Band gap search among crystals that contain barium

Candidates: 9 crystals that contain barium. Target band gap 5.97 eV ± 0.09 eV. One calculation per candidate, HSE06@PBE, GPAW. Geometry from a prior relaxation with PBEsol. Mean atomic mass of each candidate, already known:

\begin{tabular}{lr}
\hline
candidate & mean atomic mass (u) \\
\hline
Ba2TaBiO6 (Fm-3m) & 76.1 \\
Ba2LaPO6 (Fm-3m) & 54.1 \\
Ba2SnO4 (I4/mmm) & 65.3 \\
BaO2 (I4/mmm) & 56.4 \\
Ba2SiO4 (Pnma) & 52.4 \\
BaCaO2 (P-6m2) & 52.4 \\
BaCdAsF (P4/nmm) & 85.9 \\
Ba3P6N8O6 (P-3) & 35.0 \\
BaCaMgTeO6 (F-43m) & 42.5 \\
\hline
\end{tabular}

Earlier results for crystals that contain barium show that a higher mean atomic mass mostly goes with a smaller band gap. This guides the choice of candidates here.

First candidate: BaCaMgTeO6. Band gap: 4.16 eV.

Below target, so lower mean atomic mass next: Ba3P6N8O6, mean atomic mass 35.0 u, gives 6.01 eV.

That meets the target of 5.97 eV, so this crystal is the one looked for. Stopped after two runs.